On the biaxial strain in the (110) plane required for a given mean nearest-neighbour distance of BaSrHfTiO6 (I-4)

For BaSrHfTiO6 (I-4), the biaxial strain in the (110) plane is sought at which the mean nearest-neighbour distance equals 2.104 Å within a tolerance of 0.002 Å. The calculations are done with PBEsol in GPAW. The settings for which runs can be made are limited to -2, -1, 0, +1 and +2 %. Values between or beyond these cannot be calculated.

At +2 %, the first calculation yields 2.141 Å. The current value is too high. It is known that stretching a crystal usually moves its atoms apart, so the search continues with 0 %, which yields 2.133 Å. The direction was correct but the step was insufficient. At -1 %, further along, the result is 2.119 Å. A straight line through the last two runs reaches the target at about -2.1 %. The nearest available setting is -2 %, which gives 2.104 Å. This lies within the tolerance of the target value, and no further runs are needed.